From 17 crystals that contain scandium, find one with an effective hole mass of 1.16 mₑ, to within 0.07 mₑ. Candidates are calculated singly with r2SCAN in VASP 6.6.1. The band gap of each candidate is known from earlier calculations:

```
candidate              band gap (eV)
Sc2Ga3InN6 (P-3m1)               1.9
YScGa4N6 (Cm)                    3.1
Sc2Al3InN6 (Amm2)                2.0
Sc2O3 (P-3m1)                    3.9
ScAlInN3 (Imm2)                  2.4
Sc4InN5 (Immm)                   1.0
ScTaO4 (I4_1md)                  3.7
KScSn2O6 (P4/mmm)                2.3
ScIn2N3 (P3m1)                   1.0
YSc3In4N8 (P3m1)                 1.3
Lu2YSc3O9 (P3m1)                 3.8
YSc2InN4 (Cm)                    1.4
ScPtSb (half-Heusler)            0.8
Sc4InBN6 (P3m1)                  1.1
ScTlSe2 (I4/mcm)                 1.6
YScAl2O6 (P-3m1)                 4.7
ScGe2SbTe5 (Cm)                  0.4
```

To choose the next candidate, use the trend seen earlier for crystals that contain scandium: those with a larger band gap mostly have a larger effective hole mass.

First comes Lu2YSc3O9. Its effective hole mass is 1.00 mₑ.

Below the target: a larger band gap is needed, and Sc2O3, at 3.9 eV, gives 0.84 mₑ.

The rule of thumb fails for Sc2O3, whose result moved away from the target. Since band gap does not settle it alone, the search goes on. Since the value is too low, the search moves to a larger band gap. The choice is YScAl2O6 (4.7 eV), which gives 1.20 mₑ.

Since this result meets the target within the tolerance, this crystal is the answer.